Finding the pressure that gives FeW (Cmmm) a chosen lattice parameter c

For FeW (Cmmm), the question is which pressure gives a lattice parameter c of 4.1945 Å within 0.0050 Å. It is answered with r2SCAN calculations, run in VASP. For this question the available settings are 0, 5, 10 and 15 GPa. No other values can be computed.

The search starts at 5 GPa, with a result of 4.1565 Å. Here the value is too low, and pressure usually shortens the lattice parameters. This points to 0 GPa as the next setting, which yields 4.1949 Å.

The target, 4.1945 Å, is reached within the tolerance, so the search ends. Between the runs, the value would equal 4.1945 Å at roughly 0.05 GPa.